## Finding a chosen minimum direct gap among crystals of three elements

Among 15 crystals of three elements, one is wanted with a minimum direct gap of 2.248 eV, give or take 0.200 eV. The minimum direct gap comes from AM05 calculations in Quantum ESPRESSO 7.5, run for one candidate at a time. Each crystal structure had first been relaxed with PBEsol, and these calculations build on that. The mean atomic mass of each candidate is already known and listed below.

\begin{tabular}{lr}
\hline
candidate & mean atomic mass (u) \\
\hline
HfSi2O6 (C222) & 36.74 \\
AlGa5P6 (Cm) & 46.79 \\
Zn2SiO4 (spinel) & 31.83 \\
ScBi3O6 (P3m1) & 76.79 \\
NaLi5Bi2 (P3m1) & 59.46 \\
FeTeSe (Pmn2\_1) & 87.47 \\
BaPbO3 (Imma) & 78.51 \\
Al2GaSb3 (Imm2) & 81.49 \\
AlInO3 (P6\_3/mmc) & 37.96 \\
MgZnTe2 (R3m) & 86.22 \\
HfSnO4 (P-4m2) & 60.20 \\
TaSbO5 (I4mm) & 54.67 \\
Zn4SeS3 (P3m1) & 54.58 \\
YAlO3 (Imma) & 32.78 \\
NaLi5Sb2 (P3m1) & 37.65 \\
\hline
\end{tabular}

In earlier results for crystals of three elements, the ones with a higher mean atomic mass mostly had a smaller minimum direct gap. This serves as a guide for the search. Starting with NaLi5Bi2, the calculation gives 0.484 eV. To bring the value up, a crystal with a lower mean atomic mass is needed. YAlO3, with a mean atomic mass of 32.78 u, gives 4.376 eV. The last two results, joined by a straight line, suggest a mean atomic mass of about 47.37 u. Next is therefore AlGa5P6, at 46.79 u, the nearest remaining candidate, giving 1.396 eV. From a straight line through the last two points, the target corresponds to a mean atomic mass of roughly 42.78 u. Among the remaining crystals, AlInO3 with 37.96 u comes closest. It gives 2.626 eV. After four runs, the search ends without a match. The results so far and the rule that guided the search point to a mean atomic mass between 37.96 u and 46.79 u, but none of the untried candidates falls in that range. The closest result was that of AlInO3, at 2.626 eV.